### The strain along [11-20] under uniaxial stress at which RhMo (WC type) reaches a given density

We seek the strain along [11-20] under uniaxial stress at which RhMo (WC type) has a density of 11.518 g/cm³, to within 0.005 g/cm³, and determine it with PET-OMAD-S calculations in UPET. We are restricted to the settings 0, +0.75, +1.5 and +2.25 %, since these are the only ones for which calculations can be run.

The first run, at 0 %, gives 11.591 g/cm³.

It helps here to recall that stretching a crystal usually lowers its density. The value obtained so far is too high, so the next run uses +1.5 %, on the side this indicates, and yields 11.517 g/cm³. With this result inside the tolerance, the search is complete. It took two runs.